## Using the biaxial strain in the (100) plane to reach a given volume per atom for Nb4N5 (I4/m)

At what biaxial strain in the (100) plane does the volume per atom of Nb4N5 (I4/m) reach 11.31 Å³, to within 0.03 Å³? We answer this with calculations using PBE in Quantum ESPRESSO. The runs are restricted to -4.5, -3, -1.5 and 0 %, and no other settings can be used.

At -4.5 %, the first calculation gives 10.64 Å³. At this stage the value is too low. We know that stretching a crystal usually gives it more volume, so we move to -3 % and obtain 10.84 Å³. A straight line through the last two runs reaches the target at about +0.5 %. The nearest available setting is 0 %, which gives 11.32 Å³. As this falls within the tolerance, we stop the search, having made three runs in total.